Band gap of ZnSe (zinc blende) as a function of volume per atom, and where it meets the target

Using BLYP+D3(BJ) in VASP 6.6.1, I looked for the volume per atom that brings the band gap of ZnSe (zinc blende) to 1.57 eV, to within 0.03 eV. Keep in mind that we can run it at 21.391, 21.846, 23.212 and 24.122 Å³, and at no other setting.

I started at 21.846 Å³, which gave 1.45 eV.

This is below the target, but a single run doesn't show which way to move. A second run at 21.391 Å³ gave 1.55 eV.

That meets the target within the tolerance, so there was no need to go further. In all, the search used two runs.